**Finding the right pressure for a chosen mean nearest-neighbour distance in GaB2AsN2 (P3m1)**

We look for the pressure that gives GaB2AsN2 (P3m1) a mean nearest-neighbour distance of 1.7746 Å, within 0.0020 Å. Each run is a PET-OMat-S calculation in UPET. Runs were possible at a fixed set of settings only. These were 0, 2.5, 5, 7.5 and 10 GPa.

The first run is at 0 GPa. It gives 1.7874 Å. The current value is too high. Here the physics helps, since pressure usually brings the atoms closer together. The next setting is therefore 5 GPa. It gives 1.7714 Å. One result is above the target and the other below, at 0 GPa and 5 GPa. A run at 2.5 GPa, in between, gives 1.7791 Å. The search ends without a match. The target of 1.7746 Å lies between the results for 2.5 GPa and 5 GPa, two neighbouring settings. Neither result is within the tolerance. The closest is 5 GPa, with 1.7714 Å. A straight line between the two results reaches the target at about 4.0 GPa.